**CuIrWMo (Pmm2): search over pressure for a target lattice parameter c**

Goal: a lattice parameter c of 4.7175 Å (within 0.0050 Å) for CuIrWMo (Pmm2), to be reached by adjusting the pressure. All runs used PBEsol in Quantum ESPRESSO 7.5. Only the settings 0, 5, 10 and 20 GPa were available for runs.

Started at 0 GPa. Result: 4.7687 Å. Result too high. Because pressure usually shortens the lattice parameters, the search moved to 10 GPa, which returned 4.7153 Å. That met the target within the tolerance. The search was closed after two runs.